Question: at what share of Se replaced by S does the maximum zone-centre vibration frequency of BeSe (zinc blende) reach 642.73 cm⁻¹, within 3.00 cm⁻¹? I answered this with PBEsol calculations in VASP. The setting can only take the values 0, 25, 50, 75 and 100 %.

The initial calculation at 100 % gives 661.54 cm⁻¹. Too high at the extreme setting means the remaining settings are all on one side. The next run uses 75 % and returns 657.56 cm⁻¹. Not far enough yet, so further along at 50 %. Result: 643.00 cm⁻¹. The target was 642.73 cm⁻¹, and this result is within the tolerance, which ends the search.

All runs described above, in the order they were made:

<table>
<tr><th>share replaced (%)</th><th>max. vibration at Γ (cm⁻¹)</th></tr>
<tr><td>100</td><td>661.54</td></tr>
<tr><td>75</td><td>657.56</td></tr>
<tr><td>50</td><td>643.00</td></tr>
</table>